The target for InAlN2 (P-4m2) is a band gap of 1.46 eV, within 0.01 eV. The setting to find is the strain along [100] under uniaxial stress, and r2SCAN calculations in the unnamed code are used for it. Calculations can be done at 0, +1, +2 and +3 % and at no other setting.

At +3 %, the result is 1.42 eV.

We started at the end of the range, and the result came out too low. That leaves settings on one side only. Next is +2 %, which gives 1.46 eV. That matches 1.46 eV within the tolerance, so no more runs are needed.